Finding a target volume per atom among crystals that contain germanium

This search looked among 13 crystals that contain germanium for one with a volume per atom of 12.7 Å³, within 0.5 Å³. Candidates were calculated one after another using WC in SIESTA. Known values of mean atomic mass for the candidates are listed below.

| candidate | structure | mean atomic mass (u) |
|---|---|---|
| GeC | wurtzite | 42.32 |
| Ni2Pd2Si3Ge | Pm | 60.89 |
| HfTiSiGe | Pmma | 81.77 |
| Ni2SiGe | Pmc2_1 | 54.53 |
| SiGePbC | R3m | 79.98 |
| SrGe4 | I4/mmm | 75.63 |
| Ni3Ge | Cu3Au type | 62.18 |
| Ge6TeSe5 | C2/m | 79.85 |
| ZnGeN2 | I-42d | 41.51 |
| Si2Ge2SnC | P3m1 | 55.36 |
| GeS | rock salt | 52.34 |
| Co3Ge2SeS | R3m | 61.87 |
| ZrTiGe2O6 | I4mm | 38.03 |

For crystals that contain germanium, earlier results indicated that the volume per atom is mostly larger where the mean atomic mass is higher. This was used to pick candidates.

1. The search started from SiGePbC, which gave 20.2 Å³.
2. To bring the value down, a lower mean atomic mass was needed. Ni2SiGe, with a mean atomic mass of 54.53 u, came next and gave 12.6 Å³.

This crystal satisfied the target within the tolerance, and no further candidates were checked.